### Dependence of the band gap of MgSnO2 (Pm) on pressure

The aim is to find the pressure at which the band gap of MgSnO2 (Pm) reaches 1.217 eV, within 0.020 eV. This is determined by calculations with optB88-vdW in CP2K. All structures were relaxed beforehand with PBE+D3(BJ), and these geometries were kept for the present calculations. The runs are restricted to the settings 0, 2.5, 5 and 7.5 GPa.

At 0 GPa, the first calculation yielded 1.429 eV. A value that was too high was obtained with the first run, which used an extreme setting. Settings on one side only are left to be tried. 2.5 GPa was run next and yielded 1.212 eV. This is within the tolerance of the target, and the search was ended after two runs. Interpolation between the runs indicates that exactly 1.217 eV would be reached at about 2.44 GPa.